The target is an elastic constant C13 of 234.3 GPa, with a tolerance of 4.0 GPa. We compute candidates from 11 crystals that contain titanium one after the other, using PET-OMat-S in UPET. Before the search starts, we list the volume per atom of each candidate from earlier calculations.

```
candidate,structure,volume per atom (Å³)
TiCoCu2Se4,I-42m,22.00
TiMo3,Fm-3m,15.70
TiVMoN3,P3m1,9.49
Ti2AlN,P6_3/mmc,13.27
TiMoN2,P4/mmm,9.86
Ti2AlW2C3,P3m1,12.05
Ba2TiNbO6,P4/mmm,13.76
Ba2TiMnO6,P4/mmm,12.98
TiNi2Cu,R3m,12.35
TiAs,NiAs type,17.76
Ti2NbCN2,P3m1,10.29
```

Among crystals that contain titanium, a larger volume per atom has mostly gone together with a lower elastic constant C13 in earlier results, and the search makes use of this.

The first candidate is TiMo3, and its elastic constant C13 comes out as 184.1 GPa. Since the result is too low, we go to a smaller volume per atom: Ti2AlW2C3, at 12.05 Å³, gives 122.2 GPa. Against the rule of thumb, Ti2AlW2C3 takes us further from the target, so the volume per atom alone does not decide. The search goes on. To raise the result, we pick TiVMoN3, whose volume per atom is smaller at 9.49 Å³. The calculation gives 232.6 GPa. This crystal is the one the search looks for, and the search ends after three runs.